The question here is at which strain along [1-100] under uniaxial stress the band gap of MoAsF (R3m) reaches 1.247 eV, within 0.005 eV. It is answered with r2SCAN calculations in VASP. All structures were first relaxed with PBE+D3(BJ), and the properties were then calculated on those geometries. For this question the available runs cover 0, +0.75, +1.5 and +2.25 % only.

At 0 %, the starting point, the calculation yields 1.290 eV. Too high at the extreme setting, so the next run moves inward. At +0.75 % the result is 1.258 eV.

Since the target has not yet been reached, the search continues in the same direction to +1.5 %, where the result is 1.231 eV. The search ends without a setting inside the tolerance. The target of 1.247 eV lies between the results for +0.75 % and +1.5 %, which are neighbours among the available settings, but both miss it. The closest is +0.75 %, with 1.258 eV. Interpolating linearly between them places the target at roughly +1.06 %.